We search 8 crystals of space group Pm-3m for a shear modulus of 23.34 GPa, within 2.00 GPa, calculating one candidate at a time with PET-MAD-S 1.6 in UPET. We know the mean nearest-neighbour distance of every candidate from earlier calculations. The table shows them.

| candidate | mean nearest-neighbour distance (Å) |
|---|---|
| Sc3PbC | 2.46 |
| Ca3SbCl3 | 2.97 |
| Ca3PCl3 | 2.84 |
| LuY3N4 | 2.43 |
| Ge4Te3S | 2.93 |
| Y3CdN | 2.60 |
| Ba3GeSe4 | 3.23 |
| Ca3AsCl3 | 2.87 |

For crystals of space group Pm-3m, earlier results tell us something useful: when the mean nearest-neighbour distance is larger, the shear modulus is mostly lower. So we let the mean nearest-neighbour distance steer the search.

The first candidate is Y3CdN, which gives 59.46 GPa. That lands too high. We choose Ca3AsCl3, which has a larger mean nearest-neighbour distance of 2.87 Å, and get 27.79 GPa. The linear estimate from our last two results points to a mean nearest-neighbour distance of about 2.91 Å. We take Ge4Te3S, nearest at 2.93 Å, and get 38.85 GPa. With Ge4Te3S, we move further from the target instead of closer. So mean nearest-neighbour distance doesn't decide everything, and we go on. Since we're above the target, we try Ca3SbCl3, with its larger mean nearest-neighbour distance of 2.97 Å. It gives 23.50 GPa. This crystal meets 23.34 GPa, and we need to look no further.